## Target mean nearest-neighbour distance among crystals that contain germanium

This page records a search among 15 crystals that contain germanium for a mean nearest-neighbour distance of 1.6661 Å, with a tolerance of 0.0400 Å. Each candidate is calculated in turn with SevenNet-l3i5 in SevenNet.

The table below gives the mean atomic mass of each candidate, which is already known.

```json
[
  {"candidate": "La5Ge3", "structure": "P6_3/mcm", "mean atomic mass (u)": 114},
  {"candidate": "NiPtSiGe", "structure": "Pm", "mean atomic mass (u)": 89},
  {"candidate": "Zr2GeSnO8", "structure": "Immm", "mean atomic mass (u)": 42},
  {"candidate": "CdCu2GeTe4", "structure": "I-4", "mean atomic mass (u)": 103},
  {"candidate": "TaNb3Ge4Sn2Sb2", "structure": "I4mm", "mean atomic mass (u)": 103},
  {"candidate": "SiGe3O8", "structure": "Pmm2", "mean atomic mass (u)": 31},
  {"candidate": "Si2GeO6", "structure": "C2", "mean atomic mass (u)": 25},
  {"candidate": "GeSnC14", "structure": "P-4m2", "mean atomic mass (u)": 22},
  {"candidate": "Si2GeN4", "structure": "Cc", "mean atomic mass (u)": 26},
  {"candidate": "TiGeO4", "structure": "F-43m", "mean atomic mass (u)": 31},
  {"candidate": "Ru6GePb", "structure": "P-6m2", "mean atomic mass (u)": 111},
  {"candidate": "V2CoNiSiGe", "structure": "I2_12_12_1", "mean atomic mass (u)": 53},
  {"candidate": "Si6GeC", "structure": "Cm", "mean atomic mass (u)": 32},
  {"candidate": "ZrGe5N8", "structure": "R-3m", "mean atomic mass (u)": 40},
  {"candidate": "HfTiGe2O8", "structure": "I-4m2", "mean atomic mass (u)": 42}
]
```

Among crystals that contain germanium, a higher mean atomic mass has mostly gone with a larger mean nearest-neighbour distance in earlier results. We use this to choose the next candidate.

For SiGe3O8, the first candidate, the calculated mean nearest-neighbour distance is 1.8464 Å. Too high, then, so we look for a lower mean atomic mass and pick Si2GeO6 (25 u). The result is 1.6440 Å. That matches the target of 1.6661 Å, and the search stops after two runs.